At which pressure does Sc2Ga2InN5 (R3m) have a volume per atom of 10.76 Å³? A deviation of up to 0.01 Å³ is accepted. The search uses r2SCAN calculations run in VASP. No runs can be made at settings other than 0, 1.5, 3 and 6 GPa.

The search starts at 0 GPa. The result is 10.90 Å³. The current value is too high. It is known that pressure lowers the volume per atom. The next setting is chosen on that basis. The run uses 3 GPa. It gives 10.76 Å³. The target of 10.76 Å³ is met within the tolerance. The search stops here.